A wanted maximum gap near the Fermi level among point defects in crystals that contain selenium: search notes

Target: a maximum gap near the Fermi level of 0.71 eV (tolerance 0.05 eV) among 8 point defects in crystals that contain selenium. I run PBE in GPAW on one candidate after another.

Table of distance to the site's neighbours for the candidates, taken from earlier calculations:

| candidate | crystal structure | defect | mean distance to neighbours (Å) |
|---|---|---|---|
| MnZn5Se6 | Pmm2 | Te-doped, cell of 24 atoms | 2.6608 |
| MoSeS | – | 8.33% P, sheet | 2.3973 |
| Li3PSe4 | I-42m | Zn-doped, cell of 32 atoms | 2.4892 |
| K3SbSe4 | R3c | As-doped, cell of 32 atoms | 2.3692 |
| Mg3Cd3Te5Se | P3m1 | 16.7% In | 2.9713 |
| GeSnSe4 | I-4 | In-doped, +1.5% biaxial strain in the (001) plane, cell of 30 atoms | 2.6327 |
| PbSe | rock salt | 6.25% Bi | 3.0335 |
| WTeSe | – | 25% Nb, sheet | 2.6845 |

My choice follows earlier results for point defects in crystals that contain selenium, in which a larger distance to the site's neighbours mostly came with a smaller maximum gap near the Fermi level.

For In-doped GeSnSe4, the first candidate, the maximum gap near the Fermi level is 1.38 eV.

Since the value is too high, I pick PbSe with 6.25% Bi, whose distance to the site's neighbours is larger at 3.0335 Å. Result: 0.25 eV.

Linear estimate: a distance to the site's neighbours of about 2.8703 Å. Among the remaining crystals Mg3Cd3Te5Se with 16.7% In comes closest at 2.9713 Å. It gives 0.47 eV.

The result is too low. Next is WTeSe with 25% Nb, with a distance to the site's neighbours of 2.6845 Å, which is smaller. It gives 1.22 eV.

Stopping the search. The rule I followed, together with the results so far, points to a distance to the site's neighbours between 2.6845 Å and 2.9713 Å for the crystal I am after. I have no untried candidate in that window. Of everything I computed, Mg3Cd3Te5Se with 16.7% In came closest, at 0.47 eV.